Locating a wanted density among crystals that contain oxygen

This section seeks, among 15 crystals that contain oxygen, a crystal whose density equals 9.995 g/cm³ to within 0.200 g/cm³, with each candidate calculated in turn using MACE-MPA-0+D3(BJ) as implemented in MACE. Each candidate's mean atomic mass is available beforehand and is given in the following table.

```
candidate   structure  mean atomic mass (u)
YAlO3             R-3                    33
HfO2             Pbca                    70
Hf3SiO8         P-43m                    58
MgZnCdO3           Cm                    42
HfSi2GeO8         P-1                    36
Sr2HfTiO6        I4/m                    50
TaPO4            Cmmm                    46
LaTaSiGeO8      I-4m2                    46
LaYNb2O8           C2                    45
ScZnInO4          R3m                    41
Bi2SeO5          Aem2                    72
Na2TaNbO6        P4/m                    42
CdO          P4_2/mnm                    64
ScGaIn2O6          R3                    44
MgO         rock salt                    20
```

Earlier results for crystals that contain oxygen show that those with a higher mean atomic mass mostly have a higher density, and this trend guides the choice of candidates.

The first crystal calculated is TaPO4, which gives 7.651 g/cm³.

With the value too low, the next choice is HfO2, which has a higher mean atomic mass of 70 u and gives 10.070 g/cm³.

The search therefore ends with this crystal, which matches the target of 9.995 g/cm³ after two runs.